This report covers a search for the pressure that gives InN (wurtzite) a lattice parameter a of 3.4935 Å within 0.0020 Å, based on PET-OMAD-S calculations in UPET 0.3.1. Only 0, 1.5, 3 and 6 GPa are available as settings for the runs.

At 0 GPa, the first calculation yields 3.5402 Å. The result so far is too high, and pressure usually shortens the lattice parameters. On that basis the search continues with 3 GPa, which returns 3.5146 Å. A straight line through the two latest points meets the target near 5.5 GPa, so 6 GPa is chosen. Result: 3.4928 Å. That meets the target of 3.4935 Å within the set tolerance, so no further runs are needed.

The following table records each of the runs above in the sequence in which they were made.

| pressure (GPa) | a (Å) |
|---|---|
| 0 | 3.5402 |
| 3 | 3.5146 |
| 6 | 3.4928 |